### SiC (zinc blende): adjusting the thickness of a hydrogen-capped film with (110) faces to obtain a set ionisation energy

The aim of this part was to find the thickness of a hydrogen-capped film with (110) faces at which the ionisation energy of SiC (zinc blende) reached 5.774 eV, within 0.006 eV. To answer this, calculations were run with HSE06@PBE in GPAW. The crystal structures used here had been relaxed beforehand with PBE. Runs were possible only at the settings 6.2, 9.3, 12.4 and 15.5 Å, so the calculations were limited to these values.

At 12.4 Å, the first calculation gave 5.665 eV.
The value was below the target. Since one run could not show the direction, a second run was made at 15.5 Å, which gave 5.653 eV.
The last step had moved the result away from the target, so the search turned to the other side. The run at 9.3 Å gave 5.694 eV.
Since the last step moved toward the target without reaching it, the next run was made further on, at 6.2 Å, and gave 5.777 eV.
This met the target of 5.774 eV within the tolerance, so the search was complete.

The runs were recorded in the table below in the same order as they were made.

| thickness (Å) | ionisation energy (eV) |
|---|---|
| 12.4 | 5.665 |
| 15.5 | 5.653 |
| 9.3 | 5.694 |
| 6.2 | 5.777 |